The change in volume per atom of 10 point defects in crystals that contain oxygen is calculated one candidate after another with PBEsol in VASP 6.6.1, until one is within 0.20 % of 5.77 %. For each candidate, the distance to the site's neighbours is already known from earlier calculations and is shown in the table.

| candidate | crystal structure | defect | mean distance to neighbours (Å) |
|---|---|---|---|
| Ba2YCu3O7 | Pmmm | 7.14% N | 1.8623 |
| ZnCdO2 | P3m1 | 16.7% In | 2.1332 |
| Mg2CdO3 | C2/m | 16.7% P | 2.6781 |
| MgNi4O8 | R-3m | 3.12% N | 1.8625 |
| Sr3Sn2O7 | Cmcm | Sb-doped, cell of 24 atoms | 2.0568 |
| AlGaO3 | Cm | Ti-doped, cell of 30 atoms | 2.0544 |
| Sr2TiMnO6 | Fm-3m | Ni-doped, cell of 40 atoms | 1.8877 |
| Si3GeO8 | C2/m | 6.25% N | 1.8335 |
| BaCaGa4O8 | Imm2 | 6.25% Cl | 2.3497 |
| BaMoO3 | cubic perovskite | 8.33% N | 1.8961 |

The choice was guided by earlier results for point defects in crystals that contain oxygen, in which a larger distance to the site's neighbours mostly comes with a larger change in volume per atom.

The first candidate is MgNi4O8 with 3.12% N, with a change in volume per atom of −0.23 %.

Because the result is too low, Sb-doped Sr3Sn2O7 is calculated next, as its distance to the site's neighbours of 2.0568 Å is larger. It gives 1.71 %.

The value is under the target. Next is ZnCdO2 with 16.7% In, whose distance to the site's neighbours is larger, at 2.1332 Å. The result is 0.21 %.

The result for ZnCdO2 with 16.7% In moved away from the target, against the rule of thumb. The distance to the site's neighbours therefore does not determine the result alone. Because the result is too low, BaCaGa4O8 with 6.25% Cl is calculated next, as its distance to the site's neighbours of 2.3497 Å is larger. It gives 5.66 %.

Since the result agrees with 5.77 %, this crystal is the one that was looked for.